Biaxial strain in the (0001) plane as a control on the band gap of Ga3InSe4 (P3m1)

Calculations with HSE06+D3(BJ) in the unnamed code are used to determine the biaxial strain in the (0001) plane at which Ga3InSe4 (P3m1) has a band gap of 1.78 eV, to within 0.04 eV. All calculations start from crystal structures that were first relaxed with PBE+D3(BJ). It should be kept in mind that the calculations were restricted to -2, -1, 0, +1 and +2 %.

We begin at 0 %, where the calculation yields 1.38 eV. The value is too low, but with only one point the direction is unclear. A run at −1 % gives 1.61 eV.

A linear estimate from the last two results places the target near −1.7 %. We therefore run at −2 %, the closest available setting, and obtain 1.76 eV. This meets the target of 1.78 eV within the tolerance, which concludes the search after three runs.

Taken together, the runs described above are shown in the table that follows, in the order they were completed.

```json
[
  {"strain (%)": 0, "band gap (eV)": 1.38},
  {"strain (%)": -1, "band gap (eV)": 1.61},
  {"strain (%)": -2, "band gap (eV)": 1.76}
]
```